At which pressure does Al6NiCu (P-6m2) have a density of 4.28 g/cm³? A deviation of up to 0.02 g/cm³ is accepted. The search uses LDA calculations run in VASP 6.6.1. Only the settings 0, 3, 6 and 12 GPa are available for runs.

At 0 GPa, the first run gives 4.06 g/cm³. The current value is too low. It is known that pressure raises the density. The next setting is chosen on that basis. The run uses 6 GPa. It gives 4.28 g/cm³. The target of 4.28 g/cm³ is met within the tolerance. The search stops here.